Among 8 sheets that contain aluminium, which one has a band gap close to 3.372 eV? We accept anything within 0.080 eV. Each run is an SCAN calculation in VASP. We start from what earlier calculations give us. That is the mean nearest-neighbour distance of every candidate, listed below.

| candidate | mean nearest-neighbour distance (Å) |
|---|---|
| AlBN2 | 1.5296 |
| AlGaTl2Te2Se2 | 2.5464 |
| MgAl2S4 | 2.2570 |
| ZnAl2S4 | 2.2502 |
| CaAl2S4 | 2.2894 |
| BeAl2S4 | 2.2285 |
| AlN | 1.7898 |
| AlGaIn2Te2Se2 | 2.5703 |

Among sheets that contain aluminium, earlier results link the two properties. A larger mean nearest-neighbour distance mostly comes with a smaller band gap. That guides the next choice.

We start with AlBN2. The result is 3.844 eV. The value is above the target. Next comes a crystal with a larger mean nearest-neighbour distance: AlN, at 1.7898 Å. Its result is 3.427 eV. That is close enough to the target. This crystal is the one, and it took two runs to find.